Adjusting pressure to reach a target lattice parameter c for Ni2AsP (C2/m)

Which pressure gives Ni2AsP (C2/m) a lattice parameter c of 6.03 Å, within 0.01 Å? Each run is a MACE-MPA-0 calculation in MACE 0.3.16. The available settings are 0, 2, 4, 6 and 8 GPa, and no runs can be made at other values.

First run at 0 GPa: 6.15 Å.

So far the result is too high. Because pressure usually shortens the lattice parameters, the search moves to 4 GPa. The result there is 6.08 Å.

From a linear estimate, the target lies at about 6.9 GPa. Running the nearest setting, 6 GPa: 6.06 Å.

Drawing a straight line through the last two results gives about 9.0 GPa. 8 GPa is the nearest setting and yields 6.03 Å.

That is near enough to 6.03 Å, so the search ends after four runs.